The task is to find the biaxial strain in the (110) plane at which Cd2SO (P4/mmm) has a mean nearest-neighbour distance of 2.512 Å. A result within 0.002 Å counts. We use r2SCAN in VASP 6.6.1. The answer must come from the settings we can actually run. Those are -1, -0.5, 0, +0.5 and +1 %, and only those.

We begin with a run at 0 %. It returns 2.525 Å. Physics tells us that stretching a crystal usually moves its atoms apart. The value is too high, so we step to −1 %. The result is 2.500 Å. Fit a straight line to the last two points. The target falls at roughly −0.52 %. So we run at −0.5 %, the nearest setting. We get 2.513 Å. The result lies within the tolerance. The search is over after three runs.